Using PET-OMAD-S in UPET 0.3.1, we search for the pressure at which the lattice parameter b of HfSn3F10 (Pmmm) equals 6.45 Å within 0.02 Å. Keep in mind that runs exist for 0, 3, 6, 9 and 12 GPa only.

The calculation at 0 GPa comes out at 6.74 Å. We move to 3 GPa, since the value so far is too high and pressure usually shortens the lattice parameters. This run gives 6.62 Å.

Fitting a straight line through the last two runs gives about 7.2 GPa for the target. The next run is therefore at 6 GPa, the nearest available setting, and gives 6.53 Å. The linear estimate from the last two runs is about 8.7 GPa. Of the available settings, 9 GPa is nearest. It gives 6.45 Å. This meets the target: at 9 GPa the result is 6.45 Å, after four runs in total.